We look for a crystal with a band gap of 4.94 eV, within 0.09 eV. There are 12 crystals that contain sulfur to choose from. Each candidate is calculated on its own, with PBEsol0 in the unnamed plane-wave code. Before these calculations, the structures were relaxed with a different method, PBE.

For every candidate, the mean atomic mass is known in advance. Here it is.

| candidate | structure | mean atomic mass (u) |
|---|---|---|
| ZnCd3Se3S | R3m | 84 |
| Mg2ZnSe2S | I-4m2 | 51 |
| KBiS2 | R-3m | 78 |
| Na4SiGeSO5 | Cm | 25 |
| Na4SiGeS6 | Cm | 32 |
| ZnCd2Se2S | I-4m2 | 80 |
| ZnBe3Se3S | R3m | 45 |
| Zn3CdS4 | P3m1 | 55 |
| ZnS | P6_3mc | 49 |
| YAuS2 | P3m1 | 87 |
| Mg3ZnSe3S | R3m | 51 |
| ZnPb2Se2S | I-4m2 | 112 |

Among crystals that contain sulfur, the band gap is mostly smaller where the mean atomic mass is higher. This is known from earlier results. We choose candidates with it in mind.

We start with YAuS2. Its band gap comes out as 1.44 eV. The result is too low. Next comes a crystal with a lower mean atomic mass. We take Na4SiGeSO5 (25 u) and get 4.88 eV. So this crystal is the one we wanted. We stop.